Out of 8 films with (100) faces, which one has an ionisation energy of 3.3 eV, to within 0.1 eV? I calculated the candidates one by one with HISS in the unnamed plane-wave code. For the structures themselves, a relaxation with r2SCAN was done first, and these calculations start from it.

The band gap values below come from earlier calculations, one for each candidate.

\begin{tabular}{lrrr}
\hline
candidate & crystal structure & film & band gap (eV) \\
\hline
FeAsSe(100) & P2\_1/c & 10.7 Å & 1.38 \\
BaSrCa2Sb2O(100) & I4mm & 9.6 Å & 0.70 \\
MgNb2S4(100) & Pnnm & 5.7 Å & 0.80 \\
CaPdBN(100) & P4/nmm & 13.1 Å & 0.38 \\
Mg4NiO5(100) & C2/m & 12.8 Å & 0.98 \\
V2O5(100) & Pmmn & 5.3 Å & 4.70 \\
Ag2S3(100) & Fdd2 & 6.0 Å & 2.18 \\
RhP2(100) & P2\_1/c & 10.6 Å & 0.40 \\
\hline
\end{tabular}

In films with (100) faces, the band gap and ionisation energy have tended to move together in earlier results: a larger band gap mostly means a higher ionisation energy. That guides the search.

1. The first candidate is FeAsSe(100), with an ionisation energy of 5.7 eV.
2. That is too high, so the next candidate should have a smaller band gap: CaPdBN(100), with 0.38 eV. It gives 3.3 eV.

So this is the one, and the search ends after two runs.